To identify which of 12 zinc vacancies reaches a defect formation energy of 5.276 eV within 0.100 eV, the defect formation energy is calculated candidate by candidate with PET-OMat-S+D3(BJ) as implemented in UPET. As a starting point, the outward shift of the neighbours of each candidate, as determined in earlier calculations, is shown below.

| candidate | crystal structure | defect | mean outward shift of neighbours (Å) |
|---|---|---|---|
| Mg3Zn3Se5O | R3 | Zn vacancy (site 2 of 3), cell of 23 atoms | 0.410 |
| Mg2ZnCdO4 | Cm | Zn vacancy, cell of 31 atoms | 0.222 |
| Zn3CdS4 | P3m1 | Zn vacancy (site 2 of 3), cell of 31 atoms | -0.078 |
| Zn3Se2S | P3m1 | Zn vacancy (next to 1 S and 3 Se), cell of 23 atoms | -0.127 |
| Mg3Zn2O5 | R-3m | Zn vacancy, cell of 39 atoms | 0.077 |
| MgZnCdO3 | P3m1 | Zn vacancy, cell of 23 atoms | 0.209 |
| Zn5SeS4 | I-4 | Zn vacancy (next to 3 S and 1 Se), cell of 29 atoms | -0.133 |
| Mg3ZnO4 | P-42m | Zn vacancy, −1% biaxial strain in the (001) plane, cell of 31 atoms | 0.218 |
| HfZn2SnO6 | R3 | Zn vacancy (site 2 of 2), cell of 39 atoms | 0.158 |
| ZnO | wurtzite | Zn vacancy, cell of 35 atoms | 0.180 |
| ZnSnN2 | R3m | Zn vacancy, cell of 27 atoms | 0.208 |
| ZnTe | P6_3mc | Zn vacancy (site 2 of 2), cell of 31 atoms | -0.176 |

In earlier results for zinc vacancies, crystals with a larger outward shift of the neighbours were mostly found to have a higher defect formation energy, and this was taken into account in choosing the next candidate.

The search is begun with the Zn vacancy in Mg2ZnCdO4, giving 5.831 eV.

This result is too high, so a crystal with a smaller outward shift of the neighbours is taken next: the Zn vacancy in HfZn2SnO6, with an outward shift of the neighbours of 0.158 Å. It gives 5.308 eV.

This crystal is therefore the one that was sought, and the search was concluded after two runs.